**Protocol: selecting one of the crystals that contain nitrogen by its band gap**

Aim: a crystal among 12 crystals that contain nitrogen with a band gap of 1.758 eV, within 0.200 eV. Method: GLLB-SC in GPAW 26.7.0, one candidate at a time. All structures used here had first been relaxed with r2SCAN.

I use the known mean atomic mass of each candidate, given in this table:

| candidate | structure | mean atomic mass (u) |
|---|---|---|
| AlN | P4_2/mnm | 20.49 |
| CdGe2SnN4 | Cm | 54.05 |
| AlB2N3 | Imm2 | 15.10 |
| Si5GeN8 | I-4 | 23.22 |
| AlGa2N3 | Imm2 | 34.74 |
| SrHfN2 | R-3m | 73.53 |
| ZrGe5N8 | R-3m | 40.46 |
| B3As2N | Imm2 | 32.71 |
| ZnAl2SnN4 | Pm | 36.76 |
| Tl3Se3N | R3m | 123.44 |
| Al2InN3 | Cmc2_1 | 35.13 |
| Al2BN3 | P6_3mc | 17.80 |

Among crystals that contain nitrogen, a higher mean atomic mass has mostly gone with a smaller band gap in earlier results. I let this guide my choice. For the first candidate, Si5GeN8, the result is 5.866 eV. With the result above the target, I go to a higher mean atomic mass and calculate SrHfN2 (73.53 u). It gives 1.762 eV. The result is close enough to 1.758 eV, so this crystal is my answer.